Among 12 crystals that contain fluorine, we seek a density of 3.58 g/cm³, allowing a deviation of 0.20 g/cm³. Calculations with PBEsol in GPAW 26.7.0 proceed one candidate at a time.

Before any calculation, we have the mean atomic mass of every candidate, as follows.

```
candidate         structure  mean atomic mass (u)
PdF4                 I4_1md                    36
Rb3CrF6              I4/mmm                    42
Cs2CuBiF6            P4/mmm                    65
LaSc2F9                Cmmm                    33
Ca3NF3                Pm-3m                    27
Hf2Te2H3F              Fmmm                    79
HgPbF3                  R3c                    93
KCaF3      cubic perovskite                    27
KVF3       cubic perovskite                    29
Hg3NF3                Pm-3m                    96
BaHgAsF              P4/nmm                   108
Sr3MgHF7               Amm2                    35
```

Earlier calculations on crystals that contain fluorine reveal a trend: the crystals with a higher mean atomic mass mostly show a higher density as well. The search follows this trend.

We take Hf2Te2H3F first and obtain a density of 6.11 g/cm³. Too high a value calls for a lower mean atomic mass. With 42 u, Rb3CrF6 fits, and its calculation yields 3.67 g/cm³. Rb3CrF6 meets the target with 3.67 g/cm³, after two runs.